**Selecting one of the crystals that contain indium by its formation energy**

Which of 11 crystals that contain indium has a formation energy of -0.1017 eV/atom, within 0.0200 eV/atom? The formation energy is calculated for one candidate at a time with PBEsol in GPAW.

Earlier calculations give the mean nearest-neighbour distance of each candidate:

| candidate | mean nearest-neighbour distance (Å) |
|---|---|
| In2SbAs (F-43m) | 2.6884 |
| Al3Ga4InAs8 (R3m) | 2.4705 |
| InNi2AuSb (P3m1) | 2.5771 |
| In2HgSe4 (I-4) | 2.6110 |
| ScInSi2O7 (C2/c) | 1.7260 |
| In3CuP2Te2 (P-4m2) | 2.5511 |
| In2NiAg2Au (P3m1) | 2.7062 |
| In3As2P (I-4m2) | 2.5923 |
| InS (wurtzite) | 2.6175 |
| AlGaIn2Sb4 (P-4m2) | 2.7039 |
| In4Ag (P-6m2) | 3.0819 |

The choice follows a trend from earlier results for crystals that contain indium: where the mean nearest-neighbour distance is larger, the formation energy is mostly higher as well.

In3As2P is calculated first and gives -0.2043 eV/atom. To raise the value, the next choice has a larger mean nearest-neighbour distance: InS, with 2.6175 Å, giving -0.2997 eV/atom. The result for InS moved away from the target, against the rule of thumb, so the mean nearest-neighbour distance is not all that counts. The search continues. To raise the value, the next choice has a larger mean nearest-neighbour distance: AlGaIn2Sb4, with 2.7039 Å, giving -0.0945 eV/atom. With this result, the crystal fits the target of -0.1017 eV/atom, and no further candidates are needed. The search took three runs.